This search sought the biaxial strain in the (110) plane giving Sr2TiSnO6 (Fm-3m) a minimum direct gap of 2.986 eV, within 0.009 eV. All runs used PBE with CP2K 2026.2. Runs were possible only at -0.5, 0, +0.5 and +1 %.

A first calculation at 0 % returned 3.014 eV. The value was above the target. With a single run the direction was unknown, so a second run followed at +0.5 %, giving 2.968 eV. No available setting satisfied the tolerance. The two neighbouring runs, 0 % and +0.5 %, enclosed 2.986 eV between them. The nearer result belonged to +0.5 % (2.968 eV), and linear interpolation indicated about +0.30 %.